Strain normal to the plane of La2CoO4 (I4/mmm) as a function of biaxial strain in the (001) plane

Task: find the biaxial strain in the (001) plane at which La2CoO4 (I4/mmm) has a strain normal to the plane of -0.92 %, give or take 0.20 %. Each run uses PBEsol in the unnamed plane-wave code. Calculations can be run at -2.4, -1.2, +1.2 and +2.4 %, and at no other setting.

The first run is at +2.4 %. It gives -1.94 %.

The current value is too low. It is known that a crystal that is stretched in a plane usually gets thinner across it. This points towards -1.2 %, which gives 1.03 %.

A linear estimate from the last two points puts the target near +1.2 %. We run at +1.2 %, the closest setting on offer, and get -0.97 %.

This is within the tolerance, so the search ends.